The question here is at which share of Ti replaced by Hf the volume per atom of TiB2 (P6/mmm) comes to 8.9 Å³, to within 0.1 Å³. Calculations with PET-OMAD-S in UPET 0.3.1 are used to find it. For this question, results are available only for 0, 33.3, 66.7 and 100 %.

At 100 %, the first calculation yields 9.8 Å³. Too high at the first, end-of-range setting. That leaves settings on one side only. The next, 33.3 %, gives 8.9 Å³. This is within the tolerance, so the search ends here.